The question here is which of 14 films that contain oxygen has an ionisation energy of 9.60 eV to within 0.10 eV. We calculate the ionisation energy candidate by candidate with HSE06+D3(BJ), using VASP. We used structures that had previously been relaxed with PBEsol.

For reference, the table below lists the band gap of each candidate, taken from earlier calculations.

| candidate | crystal structure | film | band gap (eV) |
|---|---|---|---|
| LaCO(010) | C2/m | 7.9 Å | 4.228 |
| Bi2SO2(101) | I4/mmm | 10.9 Å | 2.450 |
| Sn3S2O4(001) | – | 8 Å, S at the surface | 1.734 |
| Ag8SeO3(111) | – | 11 Å, Se at the surface | 1.754 |
| SrCaO2(11-20) | P-6m2 | 3.4 Å | 1.392 |
| MgO(11-20) | wurtzite | 8.3 Å | 4.575 |
| Ga2O3(100) | – | 12 Å, Ga at the surface | 4.046 |
| Ga3InO6(100) | – | 12 Å, In at the surface | 3.746 |
| Ag2O(111) | – | 11 Å, O at the surface | 1.495 |
| MgSnO2(010) | P2_1/m | 5.3 Å | 2.284 |
| MgZn2O3(10-10) | – | 10 Å, Zn at the surface | 1.059 |
| Gd2O3(0001) | P-3m1 | 17.5 Å | 5.276 |
| SnO2(0001) | P3_121 | 10.4 Å | 3.381 |
| SiO2(0001) | P3_121 | 12.7 Å | 5.546 |

In earlier results for films that contain oxygen, candidates with a larger band gap mostly also had a higher ionisation energy, so we let the band gap steer the search.

For Gd2O3(0001), the first candidate, we obtain 6.96 eV.

The value lies below the target, so we move to SiO2(0001), whose larger band gap of 5.546 eV should help. It gives 9.59 eV.

This is close enough to 9.60 eV to satisfy the tolerance, and we take this crystal as the result.